Finding the pressure that gives NbSiAs (P4/nmm) a target mean nearest-neighbour distance

The question is which pressure brings the mean nearest-neighbour distance of NbSiAs (P4/nmm) to 2.585 Å within 0.001 Å. I calculate this with PBEsol in the unnamed code. My calculations cover 0, 2, 4 and 6 GPa and nothing else.

At 0 GPa, the first result is 2.595 Å. The last result was too high. Since pressure usually brings the atoms closer together, the target lies toward 2 GPa, and that run gave 2.585 Å. This falls within the tolerance, so I ended the search.